## Search over pressure for a target lattice parameter c in MoH3F3 (R3m)

Below, the pressure is varied for MoH3F3 (R3m) until its lattice parameter c lies within 0.009 Å of 4.810 Å. The calculations were done in VASP 6.6.1 with r2SCAN+D3(BJ). Keep in mind that runs exist for 0, 4, 8 and 12 GPa only.

We start at 8 GPa, which gives 4.684 Å.

Given that the value is too low and that pressure usually shortens the lattice parameters, the appropriate next setting is 0 GPa. It yields 4.814 Å.

This is within the tolerance, so the search stops here.